The question addressed here is which of 12 crystals of space group R3c reaches a density of 7.2 g/cm³, with a tolerance of 0.2 g/cm³. It is answered by calculating the density with SevenNet-l3i5 in SevenNet 0.13.0, candidate by candidate. For all candidates, the mean atomic mass is available in advance, as shown below.

| candidate | mean atomic mass (u) |
|---|---|
| Cu3AsSe3 | 71.8 |
| LiTaO3 | 47.2 |
| ScAlO3 | 24.0 |
| ZrZnO3 | 40.9 |
| HfZnO3 | 58.4 |
| ZnSiO3 | 28.3 |
| PbGeO3 | 65.6 |
| SnPbO3 | 74.8 |
| TiZnO3 | 32.2 |
| BiFeO3 | 62.6 |
| AlBiO3 | 56.8 |
| Ag3AsSe3 | 90.8 |

Earlier results for crystals of space group R3c show that those with a higher mean atomic mass mostly have a higher density. This trend guides the choice of the next candidate.

Calculated first, PbGeO3 gives a density of 9.2 g/cm³. Too high, so ZrZnO3 is tried next, with a lower mean atomic mass of 40.9 u. Its result is 5.6 g/cm³. A linear estimate from the two most recent results places the target near a mean atomic mass of 51.9 u. The closest remaining candidate is LiTaO3 (47.2 u), which yields 7.2 g/cm³. This crystal therefore meets the target of 7.2 g/cm³ within the tolerance and is the one sought.